Aim: find which of 13 crystals of space group P-62m reaches a longitudinal speed of sound of 6.9 km/s, give or take 0.1 km/s. Method PET-OMat-S, program UPET 0.3.1, one crystal at a time. For all candidates the mean atomic mass is known beforehand, as listed here:

| candidate | mean atomic mass (u) |
|---|---|
| Zr6GaTe2 | 96.9 |
| Nb3Co3SiGe2 | 69.9 |
| VPdSi | 61.8 |
| ZrHfAl2Pd2 | 89.4 |
| ZrTiSi | 55.7 |
| Hf3As2S3 | 97.7 |
| Ti3Co3SiGe2 | 54.9 |
| TiCrSb | 73.9 |
| VPtSi | 91.4 |
| Ta3Nb2WC6 | 82.0 |
| FeCoP | 48.6 |
| VNiSi | 45.9 |
| NbMoSi | 72.3 |

Among crystals of space group P-62m, a higher mean atomic mass has mostly gone with a lower longitudinal speed of sound in earlier results, so I let the mean atomic mass guide my choice. Run 1 is VPtSi, giving 5.2 km/s. That is below the target. I move to a lower mean atomic mass and take VPdSi (61.8 u), which gives 5.9 km/s. Since the value is too low, I pick VNiSi, whose mean atomic mass is lower at 45.9 u. Result: 7.1 km/s. Drawing a straight line through the last two points, I expect the target near a mean atomic mass of 48.5 u. I take FeCoP (48.6 u) and get 6.9 km/s. That is the one. I stop here.